Controlling the uniaxial stress of NbW3SeS7 (Cm) through the strain along [100] under uniaxial stress

To locate the strain along [100] under uniaxial stress giving a uniaxial stress of −1.47 GPa (within 0.10 GPa) for NbW3SeS7 (Cm), a series of GFN1-xTB calculations was run in tblite 0.8.0. The grid of settings comprised -2, -1, +1 and +2 % only.

At +1 %, the initial calculation yielded 0.56 GPa. The run so far had given a value that was too high. The next setting, −2 %, was taken on the side indicated because more stretching needs more tensile stress. It yielded −1.48 GPa. The value was within the tolerance, and the search was complete after two runs. Interpolation between the runs placed exactly −1.47 GPa at about −1.99 %.